**Crystals that contain rubidium: screening by transverse speed of sound**

For 12 crystals that contain rubidium, the transverse speed of sound is not yet known. The crystal that reaches 1.74 km/s, within 0.05 km/s, is located by calculating the candidates successively with MACE-MPA-0 in MACE 0.3.16.

Previous calculations have established the mean nearest-neighbour distance of all candidates. The values are collected in the table that follows.

| candidate | structure | mean nearest-neighbour distance (Å) |
|---|---|---|
| Cs3RbPb4Br12 | Pm | 3.1494 |
| RbCd3HgAs3 | Pmm2 | 2.8941 |
| RbLiBi2O6 | R3 | 2.1862 |
| Rb3K3Bi2 | P-6m2 | 3.7190 |
| RbInS2 | I4/mcm | 2.7574 |
| CsRb5Br2O2 | I4/mmm | 3.0230 |
| Rb2PtH4 | I4/mmm | 2.0366 |
| Rb3KSn2I12 | P1 | 3.1004 |
| RbCaYTe3 | Cmcm | 3.1243 |
| Rb2TaNbO6 | Fm-3m | 2.2077 |
| CsRb5Au2Ge8 | Pmm2 | 2.9409 |
| Rb2K2Br2O | I4/mmm | 2.9137 |

The choice follows a trend seen in earlier results for crystals that contain rubidium, in which a larger mean nearest-neighbour distance mostly goes with a lower transverse speed of sound.

1. The search begins with Rb2TaNbO6. Its transverse speed of sound is calculated to be 4.14 km/s.
2. Being too high, this result points to a crystal with a larger mean nearest-neighbour distance. The choice falls on Rb3K3Bi2 (3.7190 Å), which yields 1.03 km/s.
3. The value lies below the target. The search therefore turns to Cs3RbPb4Br12, whose mean nearest-neighbour distance of 3.1494 Å is smaller, and obtains 1.07 km/s.
4. Since the value is too low, RbInS2 is calculated next, its mean nearest-neighbour distance (2.7574 Å) being smaller. The result is 1.75 km/s.

Its value lies within the tolerance, and this crystal is accordingly the one that was sought. The search required four runs.